### Crystals that contain silicon: identification of a crystal with a target minimum direct gap

Target: a minimum direct gap of 7.615 eV, within 0.200 eV. Candidates: 11 crystals that contain silicon. Method: HSE06 in VASP 6.6.1, one candidate per run. Structures were taken from a prior relaxation with r2SCAN. The table below gives the mean atomic mass for each candidate.

| candidate | structure | mean atomic mass (u) |
|---|---|---|
| Li2ZnSiS4 | Pmn2_1 | 29 |
| ZnCu2SiS4 | I-4 | 44 |
| SiPbP2 | I-42d | 74 |
| Cu2HgSiS4 | Pmn2_1 | 61 |
| Si2Sn | I4_1/amd | 58 |
| SiO2 | rutile | 20 |
| SiS2 | I-42d | 31 |
| Ag4SiGeS6 | P1 | 60 |
| Zn2Si2As3P | C2 | 55 |
| LuYSi2O7 | C2/c | 39 |
| SiGe2Sn | Cm | 73 |

Among crystals that contain silicon, a higher mean atomic mass has mostly been found together with a smaller minimum direct gap in earlier results. This trend is used to select candidates.

Starting with SiS2, the result is 4.354 eV.

Since the value is below the target, SiO2 is chosen next for its lower mean atomic mass of 20 u. It yields 7.674 eV.

The result matches the target, which identifies this crystal as the one sought and ends the search.